## Matching a prescribed cohesive energy within a set of crystals that contain zinc

To find which of 8 crystals that contain zinc reaches a cohesive energy of 4.494 eV/atom within 0.090 eV/atom, the candidates are calculated one by one with r2SCAN in VASP.

From earlier calculations, the mean nearest-neighbour distance is available for every candidate. These values appear in the table that follows.

```
candidate           mean nearest-neighbour distance (Å)
ZnCN2 (R-3m)                                      1.465
HgZnTe2 (P-4m2)                                   2.708
MgZnO2 (P-4m2)                                    1.967
ZnCdTeSe (Pmm2)                                   2.582
ZnSiO3 (R3c)                                      1.819
ZnGeO3 (R3c)                                      1.897
ZnCdSeS (Pmm2)                                    2.436
ZnTe (zinc blende)                                2.648
```

The choice of the next candidate draws on earlier results for crystals that contain zinc: there, a larger mean nearest-neighbour distance mostly accompanies a lower cohesive energy.

1. Starting with HgZnTe2, the calculation gives 1.993 eV/atom.
2. Since the value is too low, a crystal with a smaller mean nearest-neighbour distance is chosen next. This is ZnSiO3, with 1.819 Å, and it gives 5.168 eV/atom.
3. According to a linear estimate from the last two results, the target lies at a mean nearest-neighbour distance of about 2.008 Å. Among those left, MgZnO2 is nearest (1.967 Å) and gives 4.438 eV/atom.

This crystal is therefore the one that was sought.